# Choosing among crystals that contain titanium to match a set density of states near the Fermi level

The aim is to find a crystal among 12 crystals that contain titanium whose density of states near the Fermi level is 0.21 states/eV per atom, accurate to 0.03 states/eV per atom. Candidates are run one at a time with PBEsol in the unnamed plane-wave code. The table below lists the mean nearest-neighbour distance for each candidate, taken from earlier calculations.

```
candidate,structure,mean nearest-neighbour distance (Å)
Hf2Ti2AlN5,Imm2,2.113
Ti2Mo5,C2/m,2.683
TiOs,CsCl type,2.651
TiNbB4,P6/mmm,1.975
TiIr7,Fm-3m,2.709
TiCoSi,P-62m,2.390
Ti3VCN3,P4mm,2.061
TiTaGe,I4/mmm,2.616
TiTa2Mo3,P4/mmm,2.745
Ti2Ta2VN5,P-6m2,2.133
TiNi,CsCl type,2.572
TiW3,P4/mmm,2.718
```

In earlier work on crystals that contain titanium, the density of states near the Fermi level has generally been higher where the mean nearest-neighbour distance is larger, so we pick candidates with that in mind. Starting with TiIr7, the result is 0.61 states/eV per atom. The result is too high. Choosing a smaller mean nearest-neighbour distance, we take TiCoSi, whose mean nearest-neighbour distance is 2.390 Å, and get 0.72 states/eV per atom. Against the rule of thumb, TiCoSi ends up further from the target. The mean nearest-neighbour distance is therefore only part of the picture, and the search continues. Since the value is too high, a crystal with a smaller mean nearest-neighbour distance comes next. That is Ti3VCN3, at 2.061 Å, and it yields 0.47 states/eV per atom. Since the value is too high, a crystal with a smaller mean nearest-neighbour distance comes next. That is TiNbB4, at 1.975 Å, and it yields 0.24 states/eV per atom. That makes this the crystal we were after, and the search is complete.